We look for the strain along [010] under uniaxial stress that brings the density of GaInSeS2 (Cmc2_1) to 4.75 g/cm³ within 0.01 g/cm³, using r2SCAN+D3(BJ) in the unnamed code. Only -2.25, -1.5, -0.75 and 0 % are available as settings for the runs.

A first run at -1.5 % returns 4.72 g/cm³.

We know that stretching a crystal usually lowers its density. With the current value too low, this points to -2.25 %, which yields 4.74 g/cm³.

The result meets the target 4.75 g/cm³ within the tolerance, and we stop here after two runs.